We are looking for a crystal among 14 crystals that contain aluminium whose band gap is 5.75 eV, give or take 0.10 eV. Each candidate is calculated separately with PBE+D3 in CP2K 2026.2. All structures used here were first relaxed with PBEsol.

The following table gives the known mean atomic mass for each candidate.

```
candidate      structure  mean atomic mass (u)
AlGa4As5            Imm2                 68.05
Al4Ga3InAs2P6         Pm                 47.98
AlIn3AsP3           Aem2                 67.41
Al5In2As7          I-4m2                 63.50
AlBiO3               R3c                 56.79
Al6GaInAs8          Imm2                 59.11
AlGaIn2Se6            R3                 80.02
Al2SiO5              P-1                 20.26
Al5As2P3           I-4m2                 37.77
Ga3AlN4               Pm                 36.52
Al3GaIn3As7          R3m                 72.83
AlGa7As8           P-4m2                 69.65
AlGa3SbAs3          P3m1                 72.83
Al3InHg2Se8           C2                 87.77
```

For crystals that contain aluminium, earlier results suggest that the mean atomic mass and the band gap move in opposite directions: a higher mean atomic mass mostly means a smaller band gap. The choice of candidate follows this rule.

First we calculate AlGa4As5 and get 0.63 eV. Too low. We pick Al2SiO5, whose mean atomic mass is lower at 20.26 u, and obtain 5.69 eV. This is the one we were looking for, found after two runs.